# Finding a crystal with a set ionisation energy among films with (11-20) faces

Which of 11 films with (11-20) faces has an ionisation energy of 6.178 eV, within 0.040 eV? To answer this, the ionisation energy was calculated one candidate at a time using PBEsol in CP2K 2026.2. All calculations were done on structures that had previously been relaxed with r2SCAN.

Earlier calculations provide the band gap of all the candidates, and these values are collected in the following table.

```
candidate           crystal structure   film  band gap (eV)
AlGaAsN(11-20)                    R3m  5.4 Å            0.3
Zn4SeS3(11-20)                   P3m1  5.7 Å            2.6
Al4GaSb2As3(11-20)                R3m  6.2 Å            0.1
In3P2N(11-20)                    P3m1  3.9 Å            1.6
Ga3In2As4P(11-20)                 R3m  8.2 Å            1.0
Al5As3P2(11-20)                   R3m  4.0 Å            2.1
Al2In3As3P2(11-20)                R3m  6.2 Å            0.6
HfSiC2(11-20)                     R3m  9.9 Å            0.8
AlAs(11-20)                  wurtzite  6.0 Å            1.0
Al2GaAs2P(11-20)                 P3m1  5.9 Å            0.4
Al3Ga2Sb4P(11-20)                 R3m  8.5 Å            0.7
```

For films with (11-20) faces, earlier results indicate that a larger band gap usually goes together with a higher ionisation energy. This helped in deciding which candidate to try. Starting with In3P2N(11-20), the ionisation energy comes out as 5.588 eV. Because the last result is too low, Al5As3P2(11-20) was taken next, as its band gap of 2.1 eV is larger, and the calculation gives 6.015 eV. As this is too low, a crystal with a larger band gap was needed, so Zn4SeS3(11-20) (band gap of 2.6 eV) came next and gave 6.159 eV. That is within the tolerance, which identifies this crystal as the one being searched for.